Solving for strain along the line at right angles to a shortest lattice vector under uniaxial stress: the band gap of WMoS4 (single layer)

The task: find the strain along the line at right angles to a shortest lattice vector under uniaxial stress at which WMoS4 (single layer) has a band gap of 1.76 eV, to within 0.01 eV. We compute with PBE in GPAW. Before these calculations, PBEsol relaxes the crystal structures. Only 0, +1, +2 and +3 % are available as settings for the runs.

We start at +2 % and obtain 1.73 eV.

This falls short of the target, and one point cannot tell the direction. A second run at 0 % gives 1.80 eV.

The last two runs, joined by a straight line, reach the target near +1.1 %. The run at +1 %, the nearest setting, returns 1.77 eV.

With this run the target 1.76 eV is met within the tolerance. The search is complete after three runs.

Below, the runs appear in the order in which we perform them.

| strain (%) | band gap (eV) |
|---|---|
| 2 | 1.73 |
| 0 | 1.80 |
| 1 | 1.77 |